## Biaxial strain in the (0001) plane needed for a chosen volume per atom in ZrMo2N3 (P-3m1)

The aim here is to find the biaxial strain in the (0001) plane at which ZrMo2N3 (P-3m1) has a volume per atom of 10.603 Å³, to within 0.030 Å³. The runs were done with PBE in VASP 6.6.1. Bear in mind that we can only look at -2, -1, 0, +1 and +2 %, since those are the settings for which runs can be done here.

A first calculation at -2 % yields 10.475 Å³. The value so far is too low. Since stretching a crystal usually gives it more volume, the next setting to try is 0 %, which gives 10.752 Å³. From the last two runs, a linear estimate places the target at about -1.1 %. At -1 %, the closest available setting, the result is 10.614 Å³. The run at -1 % gives 10.614 Å³, which lies within tolerance of the target, so the search stops after three runs.